**Which of the crystals that contain strontium has the wanted mean nearest-neighbour distance**

The question was which of 13 crystals that contain strontium had a mean nearest-neighbour distance of 2.002 Å, within 0.010 Å. We calculated the mean nearest-neighbour distance one candidate at a time, with optB88-vdW in SIESTA 5.4.2.

We already had the mean atomic mass of all candidates. Here it is.

| candidate | structure | mean atomic mass (u) |
|---|---|---|
| Sr2RuH6 | Fm-3m | 31 |
| BaSrHf2O6 | P4/mmm | 68 |
| Sr2SiGeN4 | I-4 | 41 |
| Sr2HfSnO6 | I4/m | 57 |
| BaSrZn2S2O2 | Amm2 | 56 |
| SrSnBr4 | P4/nmm | 88 |
| SrHfO3 | cubic perovskite | 63 |
| Sr2NbInO6 | Fm-3m | 48 |
| Sr2HfSnO6 | C2/m | 57 |
| SrZrCo2O6 | P4/mmm | 39 |
| Sr2LaNbO6 | Fm-3m | 50 |
| Sr2TiRuO6 | P4/mmm | 42 |
| K2SrTa2O7 | I4/mmm | 53 |

We relied on a trend seen in crystals that contain strontium. Where the mean atomic mass was higher, the mean nearest-neighbour distance was mostly larger too. The next candidate was picked on that basis.

The first candidate was SrSnBr4. Its mean nearest-neighbour distance came out as 2.994 Å. The result was above the target. We chose Sr2RuH6, whose mean atomic mass was lower at 31 u. It gave 1.950 Å. Fitting a straight line to the last two results gave a mean atomic mass of about 34 u. The next run was on SrZrCo2O6, with 39 u. The value was 2.009 Å. That was within the tolerance, so this crystal was the one sought. No more crystals were tried.